Calculations with PBE+D3(BJ) in GPAW, made for one candidate at a time, are to find which of 8 sheets that contain calcium has an ionisation energy of 8.228 eV, within 0.030 eV.

The mean nearest-neighbour distance of every candidate is known from previous calculations and is collected in the following table.

```
candidate          form  mean nearest-neighbour distance (Å)
CaMg2Cl6   single layer                               2.5307
CaCl2      single layer                               2.7459
CaMg2I6        2 layers                               2.9443
CaHgCl4    single layer                               2.7236
CaZnCl4    single layer                               2.5307
CaCdBr4    single layer                               2.8250
CaMgCl4        2 layers                               2.5542
CaCdCl4        2 layers                               2.6713
```

Among sheets that contain calcium, a larger mean nearest-neighbour distance has mostly gone together with a lower ionisation energy in earlier results, and the choice of candidates follows this trend.

First, CaCdBr4 is calculated. Its ionisation energy comes out as 7.379 eV. This is too low, so a crystal with a smaller mean nearest-neighbour distance comes next: CaCdCl4, with a mean nearest-neighbour distance of 2.6713 Å. It gives 8.014 eV. The value falls short of the target, so the search moves to a smaller mean nearest-neighbour distance, taking CaMgCl4 (2.5542 Å). Its result is 8.082 eV. Since the value is too low, CaMg2Cl6 is chosen next for its smaller mean nearest-neighbour distance of 2.5307 Å. It yields 8.218 eV. This crystal is therefore the one sought, and the search ends.